# Target minimum direct gap of LaCuSeO (P4/nmm): scan over biaxial strain in the (001) plane

The task was to find the biaxial strain in the (001) plane at which the minimum direct gap of LaCuSeO (P4/nmm) reached 1.490 eV, within 0.009 eV. This was answered with calculations using PBE in CP2K 2026.2. Runs could be carried out only at -2, -1, 0, +1 and +2 %.

The search began with a run at 0 % and a result of 1.437 eV. Because the value was too low and one run could not tell the direction, the next run was placed at +2 %. It gave 1.351 eV. A straight line through the last two runs reached the target at about −1.2 %. The nearest available setting was −1 %, which gave 1.484 eV. That result was close enough to 1.490 eV, so the search stopped after three runs.

The following table records every run, in the sequence in which it was done.

```
strain (%)  minimum direct gap (eV)
0                             1.437
2                             1.351
−1                            1.484
```